Finding a crystal with a set minimum optical phonon frequency among crystals of two elements

This part of the report searches 12 crystals of two elements for one with a minimum optical phonon frequency of 181.89 cm⁻¹, within 5.00 cm⁻¹, and the minimum optical phonon frequency of each candidate is calculated in turn with LDA in CP2K 2026.2. The table below gives the volume per atom for each candidate, taken from earlier calculations.

| candidate | structure | volume per atom (Å³) |
|---|---|---|
| SiGe | P-6m2 | 20.58 |
| MoN | WC type | 9.81 |
| Al2Co | CdI2 type | 12.83 |
| ZrS2 | CdI2 type | 20.91 |
| GePb3 | C2/m | 26.18 |
| Al3In | I4/mmm | 18.14 |
| SnC | wurtzite | 15.21 |
| GaP | wurtzite | 19.70 |
| Al2Ga | CdI2 type | 16.04 |
| NiSn | Pnma | 15.78 |
| CO2 | P4_12_12 | 7.31 |
| Si2Ge | I-4m2 | 20.24 |

Since earlier results for crystals of two elements show that a larger volume per atom generally comes with a lower minimum optical phonon frequency, this was used as a guide in the search. The search begins with SnC, for which the calculation gives 108.04 cm⁻¹. This is too low, so the next candidate should have a smaller volume per atom: Al2Co, with a volume per atom of 12.83 Å³, which gives 179.01 cm⁻¹. As this falls within the allowed deviation from 181.89 cm⁻¹, this crystal is the one that was sought, and the search stopped here.